## Which share of Sb replaced by As gives the wanted volume per atom for Al2SbP (P-4m2)

This search looks for the share of Sb replaced by As that gives Al2SbP (P-4m2) a volume per atom of 23.0 Å³. The tolerance is 0.2 Å³. Each run uses PBE in VASP 6.6.1. Settings are fixed in advance. They are 0, 33.3, 66.7 and 100 %, and runs are possible at these only.

A first calculation at 0 % gives 25.2 Å³. The first run used the setting at one end of the range. Its value was too high. Only settings on one side remain. The next run uses 66.7 %. It gives 23.1 Å³. This is within the tolerance. The search ends.